In this example we wanted to know at which strain along [0001] under uniaxial stress the transverse strain of NbN (WC type) reached 0.129 %, within 0.030 %. We answered this with MACE-MPA-0 calculations in MACE. We could only run calculations at -1, -0.5, +0.5 and +1 %, so we limited the search to these settings.

We started at +1 % and got -0.262 %.

At this point the value was too low. We knew that a crystal that is stretched in one direction usually shrinks across it, so we chose -0.5 % as the next setting, on the side that this pointed to. It gave 0.138 %.

Since this was close enough to the target of 0.129 %, no further runs were needed.